Which of 12 films with (11-20) faces that contain ruthenium has a density of states near the Fermi level of 1.3 states/eV per atom, within 0.1 states/eV per atom? We calculate the density of states near the Fermi level with PBE in VASP 6.6.1, one candidate at a time.

Each candidate's mean nearest-neighbour distance has been calculated before. The values are listed below.

| candidate | crystal structure | film | mean nearest-neighbour distance (Å) |
|---|---|---|---|
| Ru2N(11-20) | R-3m | 5.5 Å | 1.8808 |
| Ru(11-20) | hcp | 8.2 Å | 2.5982 |
| IrRu(11-20) | R-3m | 9.5 Å | 2.6286 |
| RuMo(11-20) | WC type | 4.2 Å | 2.5400 |
| NiRu(11-20) | R-3m | 7.9 Å | 2.4916 |
| AgRu(11-20) | WC type | 8.1 Å | 2.5538 |
| PdRuSi4(11-20) | R-3m | 6.1 Å | 2.4208 |
| MgRuN2(11-20) | R3m | 6.5 Å | 1.8999 |
| Ni2Ru2SiGe(11-20) | P3m1 | 6.2 Å | 2.4272 |
| LuRuS2(11-20) | R-3m | 3.9 Å | 2.4199 |
| AlRuW(11-20) | P3m1 | 7.1 Å | 2.5638 |
| IrRuSi4(11-20) | R-3m | 4.0 Å | 2.3796 |

We use a trend from earlier results. In films with (11-20) faces that contain ruthenium, the density of states near the Fermi level is mostly higher when the mean nearest-neighbour distance is larger.

We start with Ru2N(11-20). The result is 0.8 states/eV per atom. The result is below the target. Next: a crystal with a larger mean nearest-neighbour distance, namely IrRuSi4(11-20) (2.3796 Å). Result: 0.6 states/eV per atom. This is further from the target, not closer. So mean nearest-neighbour distance does not explain everything. The search continues after IrRuSi4(11-20). Since the result is too low, we choose a crystal with a larger mean nearest-neighbour distance. This is IrRu(11-20), at 2.6286 Å. Its result is 1.3 states/eV per atom. So this is the crystal we were looking for.